# Finding a crystal with a given effective hole mass among crystals that contain aluminium

Which of 10 crystals that contain aluminium has an effective hole mass of 0.27 mₑ, within 0.03 mₑ? The effective hole mass is calculated for one candidate at a time, with PBEsol in ABINIT 10.8.3.

The table below gives the minimum direct gap for each candidate. The values come from earlier calculations.

| candidate | structure | minimum direct gap (eV) |
|---|---|---|
| Al2BP3 | P3m1 | 1.2 |
| Al2InP3 | P3m1 | 1.8 |
| Al3As2P | P3m1 | 2.1 |
| AlGa2N3 | Cc | 2.4 |
| GaAl3N4 | Pm | 3.4 |
| AlN | rock salt | 5.7 |
| Al5InN6 | P4/mmm | 3.4 |
| Zn2Al3InO8 | R-3m | 3.0 |
| AlB4N5 | R3m | 3.8 |
| AlIn2AsP2 | P3m1 | 0.6 |

For crystals that contain aluminium, those with a larger minimum direct gap mostly have a larger effective hole mass. This guides the choice.

1. The calculation for GaAl3N4 comes first. It gives an effective hole mass of 0.72 mₑ.
2. The result is above the target. We pick a crystal with a smaller minimum direct gap. This is Al2InP3, at 1.8 eV. It gives 0.30 mₑ.

This crystal fits. The search stops here.